## The bulk modulus of MgAgSb (half-Heusler) and the share of Ag replaced by Au that delivers it

At what share of Ag replaced by Au does the bulk modulus of MgAgSb (half-Heusler) reach 72.74 GPa, to within 0.60 GPa? Calculations with PBEsol in VASP 6.6.1 answer the question. Only certain settings are open to the calculations here, namely 0, 25, 50, 75 and 100 %.

At 25 %, the starting point, the result is 69.89 GPa.

This is below the target, but one run alone cannot say in which direction to move. A second run at 75 % gives 75.96 GPa.

On a straight line through the last two points, the target falls at about 48 %. The closest setting we can use is 50 %, and it yields 72.88 GPa.

The result is within the tolerance, so the search finishes after three runs.